Which of the crystals of space group R3m has the required band gap

The task is to find which of 12 crystals of space group R3m has a band gap of 1.07 eV, within 0.06 eV. The band gap is computed with PBE+D3 in Quantum ESPRESSO, one candidate at a time. The structures used here were first relaxed with PBE. The tabulated values were then calculated on those fixed structures.

We already have the mean atomic mass for all candidates, as listed here.

```
candidate    mean atomic mass (u)
In5Sb4P                    109.21
Zn3Cd2Se2S3                 67.51
Ga3AlAs4                    66.98
InGaZnO4                    44.85
Ga5Sb4P                     86.66
Ga3InSb4                   101.38
MgZnSe2                     61.91
InAlSb2                     96.33
Al6GaAs7                    54.00
CdS                         72.23
NaAgIBr                     84.42
Al2SbAs                     62.66
```

Among crystals of space group R3m, a higher mean atomic mass has mostly gone with a smaller band gap in earlier results, and this guides which candidate to try next. The first candidate is Ga5Sb4P, and its band gap comes out at 0.00 eV. The result falls short, so we pick Al6GaAs7, with a lower mean atomic mass of 54.00 u. Its result is 1.19 eV. The last two results, joined by a straight line, indicate a mean atomic mass of about 57.29 u. The next candidate is therefore MgZnSe2, whose mean atomic mass of 61.91 u is closest, and the calculation gives 1.55 eV. MgZnSe2 did not follow the rule of thumb and moved the result away from the target. We continue, keeping in mind that mean atomic mass is not the whole story. Since the value is too high, the next choice is CdS, whose mean atomic mass of 72.23 u is higher. It yields 1.04 eV. This is close enough to the target, and the search among the candidates ends here after four runs.